### Screening crystals of space group P-4m2 that contain carbon for a desired elastic constant C33

Which of 9 crystals of space group P-4m2 that contain carbon has an elastic constant C33 of 326.38 GPa, within a tolerance of 6.00 GPa? To answer this, the elastic constant C33 of individual candidates is calculated in turn with MACE-MPA-0 in MACE 0.3.16. The formation energy of each candidate is known from earlier calculations and is listed in the following table.

<table>
<tr><th>candidate</th><th>formation energy (eV/atom)</th></tr>
<tr><td>NbSiC2</td><td>0.14</td></tr>
<tr><td>VWC2</td><td>0.15</td></tr>
<tr><td>Mg2Co3Pd3C2</td><td>-0.06</td></tr>
<tr><td>Cr3Ga2Fe3C2</td><td>-0.06</td></tr>
<tr><td>ScInCdC2</td><td>0.77</td></tr>
<tr><td>NbSi3C4</td><td>-0.07</td></tr>
<tr><td>Nb3Ga2Fe3C2</td><td>-0.14</td></tr>
<tr><td>Ga2Fe3Mo3C2</td><td>0.02</td></tr>
<tr><td>ScZnInC2</td><td>0.46</td></tr>
</table>

Among crystals of space group P-4m2 that contain carbon, a higher formation energy has generally been found to accompany a lower elastic constant C33 in earlier results. The selection of candidates is guided accordingly.

1. The calculation for NbSiC2, taken first, gives 219.49 GPa.
2. Since the result falls short of the target, the next candidate is chosen with a lower formation energy. This is Nb3Ga2Fe3C2, with a formation energy of -0.14 eV/atom, and its calculation yields 326.04 GPa.

This crystal is therefore the one that was sought, and the search ends after two runs.